### Screening of crystals with the Heusler structure for a set Fermi velocity

Here, 9 crystals with the Heusler structure are candidates, and the task is to find one whose Fermi velocity is 7.06 ×10⁵ m/s, within 0.20 ×10⁵ m/s. Fermi velocity is calculated for each in turn with WC in GPAW.

For the candidates, earlier calculations provide the mean nearest-neighbour distance listed here.

| candidate | mean nearest-neighbour distance (Å) |
|---|---|
| MnGaPd2 | 2.648 |
| MnNi2Sn | 2.585 |
| AlCu2Ru | 2.544 |
| LiInAg2 | 2.821 |
| ZrAlCu2 | 2.676 |
| GaPt2W | 2.717 |
| AlFe2Si | 2.414 |
| LiAl2Rh | 2.602 |
| MnGaNi2 | 2.483 |

For crystals with the Heusler structure, earlier results indicate that the Fermi velocity is mostly higher where the mean nearest-neighbour distance is larger, which informs the choice of candidate.

1. The search begins with MnGaPd2, which gives 6.30 ×10⁵ m/s.
2. Too low. Next comes ZrAlCu2, whose mean nearest-neighbour distance is larger at 2.676 Å, and it gives 7.09 ×10⁵ m/s.

The search is complete, since this crystal's result is within the tolerance.